The aim was a density of 6.07 g/cm³ for MnIn4FeO8 (F-43m), within 0.01 g/cm³, by varying the biaxial strain in the (001) plane. Calculations used MACE-MPA-0 in MACE. Only -1, 0, +1 and +2 % are available as settings for the runs.

At 0 %, the result is 6.02 g/cm³.

It is known that stretching a crystal usually lowers its density. The result so far was too low, so the next setting was −1 %. This gave 6.07 g/cm³. The search stops here, since the result matches 6.07 g/cm³ within the tolerance.